Among 14 films that contain cadmium, one with an ionisation energy of 5.172 eV, within 0.040 eV, is to be found. Candidates are calculated one at a time with PBEsol in Quantum ESPRESSO.

Values of band gap from earlier calculations are given for each candidate in the table below.

| candidate | crystal structure | film | band gap (eV) |
|---|---|---|---|
| MgZn2CdO4(010) | Cm | 6.7 Å | 1.44 |
| Cd2SeS(11-20) | P3m1 | 10.5 Å | 1.49 |
| ZnCdHgTe3(010) | Imm2 | 4.5 Å | 1.54 |
| Cd2SnPb2S5(11-20) | R3m | 4.0 Å | 1.90 |
| Zn3Cd2Se2S3(11-20) | R3m | 6.0 Å | 2.08 |
| MnCd2S3(010) | Imm2 | 18.1 Å | 0.60 |
| CdSe(110) | rock salt | 4.0 Å | 0.83 |
| Cd5TeSeS3(11-20) | R3m | 6.4 Å | 1.55 |
| Cd2Hg2Te3Se(11-20) | P3m1 | 9.1 Å | 1.04 |
| Cd5Te2SeS2(11-20) | R3m | 8.7 Å | 1.35 |
| HgCdSe2(11-20) | P3m1 | 6.5 Å | 1.36 |
| Cd2AsBr(11-20) | P3m1 | 6.2 Å | 0.37 |
| CdSnO3(11-20) | R-3 | 11.0 Å | 1.10 |
| BaCd2Sb2(10-11) | P-3m1 | 11.0 Å | 0.50 |

The choice was guided by earlier results for films that contain cadmium: where the band gap is larger, the ionisation energy is mostly higher as well.

1. For Cd5Te2SeS2(11-20), taken first, the ionisation energy is 5.542 eV.
2. The result is too high, so a crystal with a smaller band gap is taken next: Cd2Hg2Te3Se(11-20), with 1.04 eV. It gives 5.303 eV.
3. Linear estimate: a band gap of about 0.87 eV. Nearest remaining candidate: CdSe(110), at 0.83 eV. Result: 5.163 eV.

The crystal sought has been found.